### The share of S replaced by Se at which TaSN (P4/nmm) attains a chosen density

For TaSN (P4/nmm), we searched for the share of S replaced by Se that brings the density to 10.705 g/cm³, allowing a deviation of 0.050 g/cm³, using PBEsol as implemented in the unnamed code. Runs are available at 0, 25, 50, 75 and 100 % and at no other settings.

Our first calculation was done at 75 %. It yields 10.844 g/cm³. The result is above the target, but from one run the direction to take is unclear. A run at 100 % gives 11.107 g/cm³. That step moved away from the target, so we turned around and tried 50 %, which yields 10.571 g/cm³. The search ends without a match. Settings 50 % and 75 % are neighbours, and their results bracket the target of 10.705 g/cm³ without either falling within the tolerance. The closest is 50 %, with 10.571 g/cm³. Interpolating linearly between them puts the target at roughly 62 %.

The runs are gathered below, in the same order in which they were performed.

```
share replaced (%),density (g/cm³)
75,10.844
100,11.107
50,10.571
```